For Mn3Si (Fm-3m), the biaxial strain in the (001) plane is varied until the density is 7.39 g/cm³ within 0.01 g/cm³. All runs use MACE-MPA-0 in MACE 0.3.16. Calculations can be run at -0.5, 0, +0.5 and +1 % only.

A first run at 0 % yields 7.36 g/cm³. The value so far is too low. Since stretching a crystal usually lowers its density, the next run uses −0.5 %, which gives 7.39 g/cm³. The result is within the tolerance, and the search stops.